# YIn3 (Cu3Au type): setting the mean nearest-neighbour distance by pressure

The question is which pressure brings the mean nearest-neighbour distance of YIn3 (Cu3Au type) to 3.2150 Å, within 0.0060 Å. Calculations with PET-OMAD-S in UPET answer it. Runs are possible only at 0, 2, 4, 6 and 8 GPa.

Run one is at 0 GPa. It gives 3.2265 Å. So far the result is too high. Since pressure usually brings the atoms closer together, the next setting is 4 GPa. It gave 3.1659 Å.

The target is bracketed by 0 GPa and 4 GPa. The setting 2 GPa sits between them and gives 3.1941 Å. No available setting hits 3.2150 Å within the tolerance. The target lies between the results for 0 GPa and 2 GPa. The closest is 0 GPa, with 3.2265 Å. Interpolating linearly between 0 GPa and 2 GPa gives about 0.7 GPa.